The biaxial strain in the (100) plane is sought at which ZrHfTi2N4 (Pmmm) has a density of 8.216 g/cm³ within 0.020 g/cm³. Each run is a SevenNet-l3i5 calculation in SevenNet. The choice of setting is restricted to -2.4, -1.2, 0, +1.2 and +2.4 %.

Starting at 0 % gives 7.990 g/cm³. The value so far is too low. Since stretching a crystal usually lowers its density, the next setting is -2.4 %, which gives 8.227 g/cm³. The result is within the tolerance, so the search stops here, after two runs. Exactly 8.216 g/cm³ lies at about -2.29 %, by interpolation between runs.